Among 9 crystals of space group R3, one with a Debye temperature of 619.9 K, within 10.0 K, is to be found. Candidates are calculated one at a time with SevenNet-0 in SevenNet 0.13.0.

The mean atomic mass of each candidate is already known and is listed below.

```
candidate,mean atomic mass (u)
NaLiMgC2O6,15.8
MgHfCdGeO6,48.4
Sc2GaInO6,37.0
LiTaNbAgO6,48.5
Mg2TiSiO6,22.1
MgHfZnSnO6,48.3
ScAlGa2O6,30.7
Sc2GaInSe6,74.8
Sc2GaInS6,46.7
```

Among crystals of space group R3, a higher mean atomic mass has mostly gone with a lower Debye temperature in earlier results. The choice is guided by this.

For Mg2TiSiO6, taken first, the Debye temperature is 732.5 K. Too high. Next comes Sc2GaInO6, whose mean atomic mass is higher (37.0 u). Result: 523.5 K. From a straight line through the two latest results, a mean atomic mass of about 30.1 u is expected to meet the target. ScAlGa2O6, with 30.7 u, is nearest among the remaining ones. Result: 621.1 K. The target of 619.9 K is met by this crystal. The search is complete after three runs.